This search looks for the biaxial strain in the (001) plane that brings the minimum direct gap of AlAs (zinc blende) to 1.833 eV, to within 0.020 eV, using PBEsol calculations in VASP. The workflow accepts -1.5, -0.75, 0, +0.75 and +1.5 % as settings and no others.

The search starts at 0 %, where the result is 1.896 eV.

With one result too high and no direction known, the next run goes to +0.75 %. It gives 1.790 eV.

Between 0 % and +0.75 % the result passes the target of 1.833 eV, but both values stay outside the tolerance and no further setting is available. The best result is 1.790 eV, at +0.75 %. A straight line through the two results reaches the target at about +0.45 %.